## Which biaxial strain in the (001) plane gives Si7SnC8 (Cm) the strain normal to the plane I want

To find the biaxial strain in the (001) plane at which the strain normal to the plane of Si7SnC8 (Cm) comes to -0.22 %, give or take 0.04 %, I did a series of MACE-MPA-0+D3(BJ) runs in MACE 0.3.16. I have -1, -0.5, +0.5 and +1 % to choose from when setting up runs, and nothing in between.

The first run, at -0.5 %, gives 0.19 %.

The result so far is too high. Since a crystal that is stretched in a plane usually gets thinner across it, I moved to +0.5 %, which gives -0.20 %. That is close enough to -0.22 %, so I ended the search here.